Goal: a volume per atom of 12.51 Å³, within 0.40 Å³, among 11 crystals of space group F-43m. Method MACE-MPA-0, program MACE 0.3.16, one crystal per run. Listed below: candidates and mean atomic mass (known beforehand).

| candidate | mean atomic mass (u) |
|---|---|
| SrNbCrSnO6 | 44.72 |
| Mn2CoGe | 60.36 |
| CsRbAgAuCl6 | 73.59 |
| MgZnO2 | 30.42 |
| SrCaHfTiO6 | 45.00 |
| FeCo4CuS8 | 43.69 |
| CuIr2P2I2 | 109.10 |
| CaMgAl4O8 | 21.45 |
| MgSc4CdO8 | 31.75 |
| SrCaFeBiO6 | 48.85 |
| ScInPdPt | 115.32 |

For crystals of space group F-43m, earlier results give a trend: where the mean atomic mass is higher, the volume per atom is mostly larger. The choice of candidates follows this.

SrCaHfTiO6 first. Result 12.97 Å³. Above target, so lower mean atomic mass next: FeCo4CuS8, mean atomic mass 43.69 u, gives 14.64 Å³. FeCo4CuS8 moved the result away from the target, against the rule of thumb. Mean atomic mass does not decide alone. Search continues. Since the value is above the target, the next choice is MgZnO2, whose mean atomic mass is lower at 30.42 u. The result is 12.30 Å³. This is the crystal sought. Search closed.